Suppose we need the band gap of SiO2 (rutile) to be 7.470 eV, within 0.005 eV. We find the strain along [100] under uniaxial stress that achieves this by calculating with G0W0@PBE in ABINIT at one setting after another. Keep in mind that a different method, PBE, was used to relax the crystal structures before these calculations were done. The calculations can only be run at the following settings: -1, -0.5, 0, +0.5 and +1 %.

Our first calculation is at 0 %. The result is 7.514 eV. This is too high, and a single run does not tell us which way to go. So we make a second run, at +1 %, which gives 7.460 eV. The target lies between the results at 0 % and +1 %, so we next try +0.5 %, which lies between them. It gives 7.486 eV. No available setting gives a result within the tolerance. The neighbouring settings +0.5 % and +1 % bracket the target of 7.470 eV, yet both miss it. Of the two, +1 % comes closest, at 7.460 eV. Interpolating linearly between them, we would expect the target near +0.81 %.